# A set elastic constant C44 sought among crystals that contain rubidium

Task: find which of 11 crystals that contain rubidium had an elastic constant C44 of 27 GPa, within 1 GPa. The elastic constant C44 was calculated with PET-OMat-S+D3(BJ) in UPET, one candidate at a time. Values of volume per atom from earlier calculations, one per candidate:

```
candidate         structure  volume per atom (Å³)
RbMnF3     cubic perovskite                 15.72
RbKIBr               P4/mmm                 42.43
RbMgSb               P4/nmm                 32.86
Rb4CdAsP                R3m                 40.71
CsRbMnH6              F-43m                 18.33
Rb2SnBr6              Fm-3m                 34.08
CsRbSn2I6            P4/mmm                 47.39
CsRbMgSe2             P-4m2                 34.63
CsRbCa2I6            P4/mmm                 45.36
Rb2ICl               P4/mmm                 36.15
RbCdP                P4/nmm                 26.76
```

Guide for the choice: in earlier results for crystals that contain rubidium, those with a larger volume per atom mostly had a lower elastic constant C44.

Started with CsRbCa2I6, which gave 6 GPa. Result too low. Moved to a smaller volume per atom with RbMnF3 (15.72 Å³): 27 GPa. That matched the target of 27 GPa within the tolerance, and the search among crystals stopped here.